The aim is to find the share of Ba replaced by Sr at which Ba2S3 (I4_1md) has a mean nearest-neighbour distance of 2.630 Å, within 0.004 Å. The runs use PET-OMat-S+D3(BJ) in UPET. Calculations are available only at 0, 25, 50, 75 and 100 %.

The first run, at 0 %, gives 2.693 Å. A result that is too high at an extreme setting leaves settings on one side only. The search therefore continued with 25 %. This run gave 2.664 Å. The last two runs define a straight line. It meets the target at about 54 %. The next run is at 50 %, the nearest setting. The result is 2.663 Å. The last step went the right way but not far enough. The next run is at 75 %, further on. It gives 2.628 Å. This is within the tolerance, and the search ended.

The table below lists all runs described above, in the order in which they were made.

```
share replaced (%)  mean nearest-neighbour distance (Å)
0                                                 2.693
25                                                2.664
50                                                2.663
75                                                2.628
```